# Setting the transverse strain of CuAuSn8 (C222) by strain along [010] under uniaxial stress

This search determines the strain along [010] under uniaxial stress that brings the transverse strain of CuAuSn8 (C222) to -0.664 % (tolerance 0.060 %). Each run is a PBE calculation in VASP 6.6.1. Runs are available only at -1.6, -0.8, +0.8 and +1.6 %.

The search starts at -1.6 %, where the value is 0.547 %. Because a crystal that is stretched in one direction usually shrinks across it, a value that is too high calls for a move toward -0.8 %. That run gives 0.282 %. A straight line through the last two runs reaches the target at about +2.06 %. The nearest available setting, +1.6 %, gives -0.686 %. The search is complete after three runs, since this value is within the tolerance.